Which of 12 crystals that contain bismuth reaches a transverse speed of sound of 3.435 km/s, within 0.080 km/s, is settled by calculation. With r2SCAN in VASP 6.6.1, the candidates are treated one at a time. Previous calculations provide the volume per atom for all candidates. They are shown in the table that follows.

| candidate | volume per atom (Å³) |
|---|---|
| Rb2NbBiO6 (Fm-3m) | 14.04 |
| Bi2TeO2 (I4/mmm) | 20.38 |
| GaInBi2 (P-4m2) | 35.26 |
| SrCd2Bi2 (P-3m1) | 32.74 |
| Al4Bi2SbP (P3m1) | 28.46 |
| ScNiBi (half-Heusler) | 20.02 |
| YBiO3 (P3m1) | 14.57 |
| GaBiTeO6 (P312) | 12.86 |
| GaBiSO6 (P312) | 11.30 |
| Ca6SiBiN2 (Fm-3m) | 22.71 |
| GaBiSeO6 (P312) | 12.07 |
| Ba2BiAsO6 (Fm-3m) | 14.49 |

The choice is guided by what earlier results show for crystals that contain bismuth: a larger volume per atom usually comes with a lower transverse speed of sound. First we calculate GaBiSeO6, which gives 3.224 km/s. To bring the value up, we move to a smaller volume per atom and take GaBiSO6, at 11.30 Å³. The calculation gives 3.394 km/s. With this, the crystal that matches the target of 3.435 km/s has been found.